Among 12 films that contain selenium, we look for a maximum atomic spin moment of 6.86 μB within 0.10 μB, running PBEsol calculations in the unnamed code for one candidate at a time. Earlier calculations give the mean nearest-neighbour distance for each candidate, as the table lists.

| candidate | crystal structure | film | mean nearest-neighbour distance (Å) |
|---|---|---|---|
| Ti2Nb2SeO7(100) | – | 13 Å, Se at the surface | 1.99 |
| Ba2TiMnSe6(10-10) | P-3m1 | 12.0 Å | 2.61 |
| Mn3Te2Se4(001) | – | 9 Å, Te at the surface | 2.46 |
| V5Se2O8(100) | – | 11 Å, Se at the surface | 1.91 |
| ZrVSe4(010) | Pc | 19.0 Å | 2.51 |
| La2Co2Se2O3(100) | I4/mmm | 4.0 Å | 2.23 |
| GaMo4Se8(001) | F-43m | 15.2 Å | 2.43 |
| Ti9Se4O14(110) | – | 12 Å, Se at the surface | 1.96 |
| Sr2Fe2Se2OF2(100) | I4/mmm | 8.0 Å | 2.29 |
| Ca3V3Se2O7(100) | – | 8 Å, Se at the surface | 1.99 |
| Hf2V2SeO7(010) | – | 13 Å, Se at the surface | 1.99 |
| LiGdSe2(11-20) | R-3m | 8.1 Å | 2.62 |

Earlier results for films that contain selenium show that those with a larger mean nearest-neighbour distance mostly have a larger maximum atomic spin moment, and this guides the choice. For Mn3Te2Se4(001), the first candidate, we get 3.38 μB. Too low. We therefore turn to LiGdSe2(11-20), whose mean nearest-neighbour distance is larger at 2.62 Å, and obtain 6.89 μB. This is the crystal in question, and the search ends after two runs.